At which strain along [010] under uniaxial stress does the band gap of ThO2 (Pnma) reach 4.839 eV, within 0.020 eV? We answer this with calculations using HSE06+D4 in the unnamed plane-wave code. The crystal structures were relaxed beforehand with r2SCAN. Settings in between cannot be run. The allowed settings are -2, -1, 0, +1 and +2 %.

We start at 0 %. The result is 5.042 eV. Too high so far. A single run cannot show the direction. We therefore try +1 %, which gives 5.137 eV. Draw a straight line through the last two results. It meets the target near −2.1 %. The closest setting we can use is −2 %, which gives 4.844 eV. This value is close enough to the target. No further runs are needed.